At what strain along [100] under uniaxial stress does the volume per atom of Co3Au3Ru2 (P4mm) reach 13.775 Å³, within 0.004 Å³? We answer this with PBEsol calculations in VASP 6.6.1. Runs are limited to -1, 0, +1 and +2 %, and no intermediate settings are available.

A first calculation is made at 0 % and gives 13.795 Å³. Physically, stretching a crystal usually gives it more volume. As the value so far is too high, the next run was made with -1 %, which yields 13.773 Å³. With this, the target of 13.775 Å³ is met within the tolerance, and the search stops here.